# Pressure required for a given density of GeSnTeS (P4/mmm)

Target: a density of 5.73 g/cm³ for GeSnTeS (P4/mmm), within 0.01 g/cm³. Variable: pressure. Method: MACE-MPA-0 in MACE. Only the settings 0, 1, 2 and 3 GPa are accessible to the calculations.

The first run, at 0 GPa, gives 5.53 g/cm³.
The current value is too low. Since pressure raises the density, the next run moves to 1 GPa, which gives 5.63 g/cm³.
Fitting a straight line to the last two results puts the target near 2.0 GPa. The run is made at 2 GPa, the nearest available setting, and gives 5.73 g/cm³.
This is within the tolerance of the target, and the search stops after three runs.